Sought here is the strain along [0001] under uniaxial stress that gives Ga4InAs2P3 (R3m) a mean nearest-neighbour distance of 2.422 Å within 0.001 Å. The values come from PET-OMAD-S in UPET. Sampling is restricted to 0, +1, +2 and +3 %, with nothing in between.

At 0 %, the first run gives 2.405 Å.

Next is +1 %, chosen because stretching a crystal usually moves its atoms apart and the value so far is too low. It gives 2.413 Å.

By a linear estimate, the target lies at about +2.1 %. Running at the nearest setting, +2 %, yields 2.422 Å.

This falls within the tolerance, so the search for 2.422 Å ends with three runs.